This report tracks a search: we vary the pressure for ZrSi2O6 (C222) until its lattice parameter c reaches 5.9507 Å within 0.0050 Å, calculating with PET-OMat-S in UPET. We restrict the search to 0, 2, 4 and 8 GPa, since the setup allows runs at these settings only.

The first run, at 2 GPa, gives 6.0263 Å. The last run leaves the value too high. It is known that pressure usually shortens the lattice parameters. Accordingly, the next run takes 4 GPa, giving 6.0046 Å.

A straight line through the last two runs reaches the target at about 9.0 GPa. The nearest available setting is 8 GPa, and it gives 5.9531 Å. That meets the tolerance, and the search for 5.9507 Å ends here.

For reference, the table below gives each run described so far, in the order of execution.

```
pressure (GPa),c (Å)
2,6.0263
4,6.0046
8,5.9531
```